## Exercise: screening crystals of three elements for a target bulk modulus

Problem: which of 14 crystals of three elements has a bulk modulus of 110.1 GPa, within 7.0 GPa? We calculate the bulk modulus one candidate at a time, with MACE-MPA-0+D3(BJ) in MACE.

We already know the mean nearest-neighbour distance for every candidate from earlier calculations. They are collected in the following table.

| candidate | structure | mean nearest-neighbour distance (Å) |
|---|---|---|
| In6SbAs5 | P3m1 | 2.663 |
| SiPbO3 | Cmcm | 1.955 |
| Y3Sc4N7 | R-3m | 2.309 |
| Hf3Si3N8 | Pm | 1.811 |
| ScAl5N6 | R32 | 1.909 |
| Ga3Te2Se | Cm | 2.511 |
| WSeS | Cm | 2.457 |
| LaAlTe3 | P3m1 | 2.814 |
| TaPO4 | Cmmm | 1.829 |
| BeSnS2 | Cm | 2.202 |
| AlGa4P5 | I-4m2 | 2.356 |
| MoTeSe | P6_3mc | 2.604 |
| GaInS2 | P3m1 | 2.448 |
| GaInP2 | P3m1 | 2.413 |

For crystals of three elements, earlier results link the mean nearest-neighbour distance to the bulk modulus. A larger mean nearest-neighbour distance mostly comes with a lower bulk modulus. The search follows this trend.

Step 1: calculate ScAl5N6. The result is 211.6 GPa.

The result exceeds the target. The next candidate should have a larger mean nearest-neighbour distance. We take GaInP2, whose mean nearest-neighbour distance is 2.413 Å, and obtain 74.5 GPa.

A straight line through the last two results puts the target at a mean nearest-neighbour distance of about 2.282 Å. Of the remaining crystals, Y3Sc4N7 comes nearest, with 2.309 Å. It gives 193.6 GPa.

We draw a straight line through the last two results. It reaches the target near a mean nearest-neighbour distance of 2.382 Å. The closest candidate left is AlGa4P5 (2.356 Å), which gives 87.0 GPa.

Consider the range that the search rule and the earlier results allow. The wanted mean nearest-neighbour distance lies between 2.309 Å and 2.356 Å. We check the untried candidates against this range. None of them falls inside it. The best result remains 87.0 GPa, obtained for AlGa4P5.